**Picking one of the phosphorus-doped crystals that contain arsenic to match a change in volume per atom**

Target: change in volume per atom equal to -0.887 % within 0.050 %, among 10 phosphorus-doped crystals that contain arsenic. Method PBE, code VASP 6.6.1, one candidate per run.

Known distances to the site's neighbours from earlier calculations, per candidate:

```
candidate   crystal structure                                                               defect  mean distance to neighbours (Å)
CuAgAs2Te2             Pmn2_1                                            P-doped, cell of 24 atoms                            2.393
TiAs                 P6_3/mmc                                            P-doped, cell of 32 atoms                            2.563
Al5GaAs6                 Pmm2                                            P-doped, cell of 24 atoms                            2.410
BaRu2As2               I4/mmm                                            P-doped, cell of 25 atoms                            2.314
Al5InAs6                P-3m1                                            P-doped, cell of 36 atoms                            2.586
Cu4SbAs                  P4mm  P-doped, +2.25% biaxial strain in the (001) plane, cell of 24 atoms                            2.634
ZrHfAs2                 P-6m2                                            P-doped, cell of 32 atoms                            2.735
CaMgAsBr                 Pmm2                                            P-doped, cell of 32 atoms                            2.600
Cu8SbAs3                 Amm2                                            P-doped, cell of 24 atoms                            2.556
Li2NbAsO6                  R3                                            P-doped, cell of 40 atoms                            1.747
```

In phosphorus-doped crystals that contain arsenic, the distance to the site's neighbours and change in volume per atom have mostly moved together in earlier results: a larger distance to the site's neighbours, a larger change in volume per atom. That is used to pick the next candidate.

P-doped ZrHfAs2 first: -0.519 %. Above target, so the next candidate has a smaller distance to the site's neighbours: P-doped CaMgAsBr at 2.600 Å. It gives -0.579 %. That is above target. Next is P-doped Cu8SbAs3, with a smaller distance to the site's neighbours of 2.556 Å. Result: -0.864 %. That is close enough to -0.887 % to be within the tolerance, so this crystal is the one sought.